Using Stillinger-Weber in LAMMPS 22 Jul 2025, I search for the biaxial strain in the (0001) plane that gives ZnHgSe2 (P3m1) a volume per atom of 25.554 Å³, with a tolerance of 0.020 Å³. Calculations can be run at -0.5, 0, +0.5 and +1 %, but not at values in between or beyond these.

I start at +0.5 %, which gives 25.415 Å³.
At this point the result was too low. It is known that stretching a crystal usually gives it more volume, so the next run used +1 % and gave 25.551 Å³.
The value is within the tolerance, which completes the search in two runs.